At which biaxial strain in the (10-10) plane does the maximum zone-centre phonon frequency without LO shift of AlN (wurtzite) reach 696.3 cm⁻¹, within 2.0 cm⁻¹? Calculations with PBEsol in VASP 6.6.1 are used to answer this question. Within this study, a crystal can be computed at -1.6, -0.8, 0, +0.8 and +1.6 % only.

The search begins at −1.6 %, where the result is 734.0 cm⁻¹. With the extreme setting of the first run giving too high a result, every remaining candidate lay on a single side of it. Of these, 0 % was tried next, and the calculation returned 715.3 cm⁻¹. On a linear estimate from the last two runs, the target lies near +1.63 %. The nearest setting on offer is +1.6 %, with a result of 695.8 cm⁻¹. The value is acceptably close to 696.3 cm⁻¹, and no further runs are required.